We have 10 crystals of space group Fmm2 that contain sulfur and want one with a Young's modulus of 20 GPa, give or take 2 GPa. The Young's modulus is calculated with PET-MAD-S 1.6, using UPET, for one crystal at a time.

Before starting, it helps to look at what is already known. The volume per atom of each candidate has been calculated before and is given below.

| candidate | volume per atom (Å³) |
|---|---|
| Zn2AlAgSe2S2 | 21.969 |
| ZnCu2SnSe2S2 | 21.459 |
| Na2HgSnTe2S2 | 32.400 |
| TiZnCu2Se2S2 | 20.296 |
| Ag2HgSnTe2S2 | 29.107 |
| ZnCu2PbSe2S2 | 22.284 |
| Pb2SeS3 | 24.837 |
| Mg2Ge2SeC2S | 17.436 |
| Cu2HgSiSe2S2 | 20.869 |
| TiAg4Se2S2 | 23.520 |

Earlier results for crystals of space group Fmm2 that contain sulfur show that those with a larger volume per atom mostly have a lower Young's modulus. We use this to guide the choice.

The first candidate is Cu2HgSiSe2S2, and its Young's modulus comes out as 69 GPa.

That is too high, so we turn to a crystal with a larger volume per atom: Ag2HgSnTe2S2, with 29.107 Å³. It gives 34 GPa.

The result is above the target, so the next candidate should have a larger volume per atom. We take Na2HgSnTe2S2, whose volume per atom is 32.400 Å³, and get 19 GPa.

This result agrees with 20 GPa within the tolerance, and the search ends with this crystal after three runs.